**Determination of the share of Cd replaced by Zn at which CdSe (wurtzite) attains a specified maximum zone-centre vibration frequency**

A value of the share of Cd replaced by Zn is sought for which CdSe (wurtzite) has a maximum zone-centre vibration frequency of 205 cm⁻¹, within 3 cm⁻¹. The maximum zone-centre vibration frequency is calculated with PBEsol using VASP 6.6.1. Calculations are available only at the settings 0, 25, 50, 75 and 100 %.

The first run, at 75 %, gives 216 cm⁻¹. As the result is too high and a single run does not indicate the direction, a second calculation is performed at 100 %, yielding 218 cm⁻¹.

The last step went in the wrong direction, so 25 %, on the other side, is tried next. It gives 198 cm⁻¹. From a straight line through the two latest points, the target is expected at about 51 %. A run at 50 %, the nearest possible setting, gives 211 cm⁻¹. The results for 25 % and 50 %, two adjacent settings, bracket the target of 205 cm⁻¹, yet neither lies within the tolerance, so no setting can be given. Of the two, 50 % comes closest, with 211 cm⁻¹. The target is reached at about 38 % when a straight line is drawn between the two results.